The question here is at which share of O replaced by Se the maximum gap near the Fermi level of YTaO4 (P2/c) reaches 5.398 eV, within 0.050 eV. I answer it with calculations using DD-r2SCANH in VASP. These calculations start from structures relaxed earlier with HSE06. The setup allows runs at 0, 3.12, 6.25 and 12.5 %, with no settings in between or beyond these.

First run: at 3.12 %, the value is 5.502 eV.

That is higher than wanted. A second run at 12.5 %, to find the direction, gives 5.080 eV.

A straight line through the last two runs reaches the target at about 5.4 %. The nearest available setting is 6.25 %, which gives 5.368 eV.

With this result inside the tolerance, the search is complete after three runs.